The task is to find which of 10 crystals that contain molybdenum has a volume per atom of 8.82 Å³, within 0.20 Å³. We calculate the volume per atom for one candidate at a time with PBEsol in Quantum ESPRESSO.

Before starting, here is the mean atomic mass of every candidate, taken as known.

```
candidate  structure  mean atomic mass (u)
NbMo3C2N2       Pmm2                 54.10
FeNiMo          P3m1                 70.16
TaWMo2P4        Pmm2                 85.07
W3Mo2N5         Amm2                 81.35
ZrMoCN          P3m1                 53.30
HfMo3N4        P-3m1                 65.30
Zr2HfMoN4         Cm                 64.11
HfMoGe          I4mm                115.69
ZrMo3N4        P-3m1                 54.39
CrMoN2          Pmm2                 43.99
```

For crystals that contain molybdenum, earlier results suggest that the mean atomic mass and the volume per atom rise together: a higher mean atomic mass mostly means a larger volume per atom. The choice of candidate follows this rule.

Our first candidate, FeNiMo, gives a volume per atom of 12.48 Å³. That is too high, so we move to a crystal with a lower mean atomic mass: CrMoN2, at 43.99 u. It gives 8.92 Å³. This crystal meets the target of 8.82 Å³ within the tolerance, so we stop after two runs.